This section follows a search for the share of Sn replaced by Pb that gives SiGe2Sn (Cm) a volume per atom of 25.04 Å³, within 0.06 Å³, the volume per atom being calculated with PET-OMAD-S in UPET 0.3.1. It should be kept in mind that the available settings are restricted to 0, 33.3, 66.7 and 100 %, and no calculation can be performed between or beyond them.

A first calculation at 66.7 % yields 25.47 Å³.
As the result is too high and one run is not enough to tell the direction, we try 0 % next, which gives 24.60 Å³.
A straight line through the last two runs reaches the target at about 34 %. The nearest available setting is 33.3 %, which gives 25.03 Å³.
That is close enough to 25.04 Å³, so no further run is needed.